The target is a density of 4.77 g/cm³ for K2HfF6 (C2/c), within 0.01 g/cm³, and the setting to find is the biaxial strain in the (001) plane. The runs used PBEsol in VASP. The available settings for runs are -1, 0, +1 and +2 %, and no others.

The first run, at 0 %, gives 4.84 g/cm³. The value so far is too high. Since stretching a crystal usually lowers its density, the next run was +2 %, which gave 4.71 g/cm³.

The last two runs give a linear estimate of about +1.1 %. The next run is at +1 %, the nearest setting, and gives 4.77 g/cm³. That is within the tolerance of the target, so the search ends here.